I want the strain along [0001] under uniaxial stress at which the density of Si3Ge5 (P3m1) reaches 4.27 g/cm³, within 0.01 g/cm³. I calculate it with r2SCAN in VASP. Runs are possible at -3.6, -2.4, -1.2 and 0 % only.

First run, at -2.4 %: 4.35 g/cm³. So far the result is too high. I know that stretching a crystal usually lowers its density. That points to -1.2 %, and there I got 4.31 g/cm³.

A straight line through the last two runs reaches the target at about 0.0 %. The nearest setting available is 0 %, which gives 4.27 g/cm³. This result is within the tolerance, so no further runs are needed.